In this part I wanted to find out which of 12 crystals of three elements has a maximum zone-centre phonon frequency without LO shift of 665 cm⁻¹, within 20 cm⁻¹. I calculated the maximum zone-centre phonon frequency without LO shift for one candidate at a time with PW91 in SIESTA 5.4.2. Earlier calculations give the bulk modulus for every candidate. I list them below.

```
candidate             bulk modulus (GPa)
NaLiS (half-Heusler)                  33
AlInO3 (R3m)                         177
Sc2PCl3 (P4/mmm)                      61
Na3CuI4 (P-43m)                       18
Al2NiRh (P4/mmm)                     179
Mg2CdSb2 (P-3m1)                      42
LaZnPt2 (P4/mmm)                     112
Na3BrCl2 (P-6m2)                      24
TaVC2 (P4/mmm)                       313
TaInO2 (P-6m2)                       104
Li2InNi (F-43m)                       62
Al3P2N (I-4m2)                       100
```

Among crystals of three elements, a higher bulk modulus mostly goes with a higher maximum zone-centre phonon frequency without LO shift, according to earlier results. This helped me decide which candidate to try.

My first calculation was for Na3BrCl2, with a result of 241 cm⁻¹. To bring the result up, I went to Al2NiRh, which has a higher bulk modulus (179 GPa). Its result was 392 cm⁻¹. The value was too low. I therefore picked TaVC2, with a higher bulk modulus of 313 GPa, and got 676 cm⁻¹. This crystal is the one I was looking for, so the search ended there.